**The strain along [11-20] under uniaxial stress needed for a given density of TiTaW2 (P-3m1)**

For TiTaW2 (P-3m1), the task is to find the strain along [11-20] under uniaxial stress at which the density comes to 14.81 g/cm³, give or take 0.01 g/cm³. The runs were done with EAM in LAMMPS 22 Jul 2025. Since the calculations can only be done at -1, 0, +1 and +2 %, the question really comes down to which of these settings gets closest.

At −1 %, the starting point, the result is 14.86 g/cm³. The current result is too high, and stretching a crystal usually lowers its density. Putting those two together, the next setting to try was +1 %. It gave 14.74 g/cm³. From the last two runs, a linear estimate gives about −0.2 %. Taking the nearest available setting, 0 %, the result is 14.80 g/cm³. At 0 % the result is 14.80 g/cm³, which is within range of 14.81 g/cm³. So the search ends here, after three runs.

So you can follow the steps, I have put all the runs in a table in the order they were made.

```
strain (%)  density (g/cm³)
−1                    14.86
1                     14.74
0                     14.80
```